Matching a wanted density within a set of crystals of space group Pn-3m

Which of 10 crystals of space group Pn-3m has a density of 6.091 g/cm³, within 0.100 g/cm³? The density is calculated for one candidate at a time with r2SCAN in the unnamed plane-wave code. Known values of mean atomic mass for the candidates are listed in the following table.

| candidate | mean atomic mass (u) |
|---|---|
| Cu2O | 47.70 |
| CdO2 | 48.14 |
| TaSi2 | 79.04 |
| OsC2 | 71.42 |
| Li2S | 15.31 |
| TiH2 | 16.63 |
| SnSb2 | 120.74 |
| Ti2H | 32.25 |
| SiO2 | 20.03 |
| Zr2O | 66.15 |

Among crystals of space group Pn-3m, a higher mean atomic mass has in earlier results mostly gone together with a higher density. The search makes use of this tendency.

For the first candidate, Ti2H, the density comes out as 4.258 g/cm³.

The value lies below the target. Moving to a higher mean atomic mass, the next choice is Zr2O (mean atomic mass: 66.15 u), with the result 5.792 g/cm³.

A straight line through the last two results puts the target at a mean atomic mass of about 72.76 u. Of the remaining candidates, OsC2 comes closest (71.42 u), and it gives 8.723 g/cm³.

Result: no crystal found. Judging by the results so far and the rule that guided the search, the mean atomic mass of the sought crystal is expected to lie between 66.15 u and 71.42 u. No untried candidate lies in this interval. The closest result was 5.792 g/cm³, for Zr2O.